Locating the thickness of a film with (001) faces that yields a desired electron affinity for SiO2 (P4_12_12)

At which thickness of a film with (001) faces does the electron affinity of SiO2 (P4_12_12) reach 4.01 eV, within 0.01 eV? We answer this with HSEsol calculations in VASP. These calculations start from structures relaxed with PBE. Only the settings 7.1, 8.9, 10.7 and 12.4 Å are admissible for the calculations.

At 7.1 Å, the initial calculation yields 4.15 eV. The opening run at the edge of the range produced a value that is too high. With one side excluded, the search continues at 10.7 Å, which yields 4.04 eV.

The step was too small, though correctly directed. The next run, at 12.4 Å, gives 4.01 eV. No further adjustment is required, as this result meets the tolerance.